Among 12 sheets that contain nickel, we look for an ionisation energy of 7.020 eV, to within 0.090 eV, running rev-vdW-DF2 in VASP for one candidate after another. Earlier calculations give the band gap of each candidate:

```
candidate          form  band gap (eV)
CoNiBr4    single layer           0.00
NiI2       single layer           0.16
NiPtO4     single layer           0.55
NiH2O2         2 layers           0.83
CdNi2Br6   single layer           0.83
TiNiCl6        2 layers           1.19
NiCl2O8    single layer           1.47
MnNi2Cl6       2 layers           0.47
NiSnBr6    single layer           1.13
NiPO3      single layer           0.89
V2NiO6     single layer           0.92
NiPbI4         2 layers           0.50
```

For sheets that contain nickel, a larger band gap has mostly gone with a higher ionisation energy in earlier results. The choice is guided by that.

1. Starting with V2NiO6 gives 6.545 eV.
2. Too low. Turning to a larger band gap, the next candidate is NiSnBr6 (1.13 eV), which gives 6.532 eV.
3. Contrary to the rule of thumb, NiSnBr6 takes the result away from the target, showing that band gap is not the whole story. Searching continues. With the value too low, TiNiCl6 is tried next for its larger band gap of 1.19 eV. Result: 7.021 eV.

This is the crystal that was looked for. It meets 7.020 eV, and the search needed three runs.